The question is which of 12 films that contain mercury has an electron affinity of 4.5 eV to within 0.1 eV. The electron affinity is obtained candidate by candidate from PBEsol calculations in VASP 6.6.1. For reference, the table lists the mean nearest-neighbour distance of each candidate, taken from earlier calculations.

```
candidate         crystal structure                     film  mean nearest-neighbour distance (Å)
ZnHgSeS(11-20)                  R3m                    8.1 Å                                2.365
MgHg2S3(11-20)                 P3m1                    6.2 Å                                2.443
Hg5Se2S3(110)                     –  10 Å, Se at the surface                                2.526
ZnHgS2(11-20)                   R3m                    4.0 Å                                2.305
Zn2HgTe3(11-20)                P3m1                    6.6 Å                                2.624
MgHgTeSe(11-20)                P3m1                    4.4 Å                                2.587
CdHgSeS(11-20)                 P3m1                    8.5 Å                                2.516
Mg3HgTe3S(11-20)               P3m1                    6.7 Å                                2.617
MgZn2HgS4(11-20)               P3m1                    7.8 Å                                2.330
Cd2HgF6(100)                   Immm                    3.8 Å                                2.262
KHgSb(11-20)               P6_3/mmc                    7.2 Å                                2.962
ScGaHgO4(11-20)                 R3m                    6.7 Å                                1.968
```

Among films that contain mercury, a larger mean nearest-neighbour distance has mostly gone together with a smaller electron affinity in earlier results. This trend, which we apply only within films that contain mercury, guides our choice. We start with MgHgTeSe(11-20) and obtain an electron affinity of 3.8 eV. As this falls short, the next choice is Cd2HgF6(100), whose mean nearest-neighbour distance of 2.262 Å is smaller, and its result is 5.4 eV. The linear estimate from the last two results is a mean nearest-neighbour distance of roughly 2.445 Å. Among those left, MgHg2S3(11-20), at 2.443 Å, is nearest, and its calculation gives 4.3 eV. A linear estimate based on the last two results gives a mean nearest-neighbour distance of about 2.410 Å, and ZnHgSeS(11-20), with 2.365 Å, is closest among the remaining candidates. Its result is 4.5 eV. This is the crystal we were looking for, so the search ends here after four runs.